For TiC (rock salt), the question is which share of C replaced by N gives an entropy at 298 K of 13.19 J/(K·mol of atoms), with a tolerance of 0.07 J/(K·mol of atoms). The runs use PET-OMAD-S in UPET. Calculations are available only at 0, 25, 50, 75 and 100 %.

The search begins at 0 %, which gives 12.98 J/(K·mol of atoms). At the first setting, which lies at the edge of the range, the value was too low. The search continues on the only side left, with 25 %, and the result is 13.00 J/(K·mol of atoms). That moved toward the target without reaching it. The next run goes further, to 50 %, and gives 13.18 J/(K·mol of atoms). The result is within the tolerance, and with that the search is complete after three runs.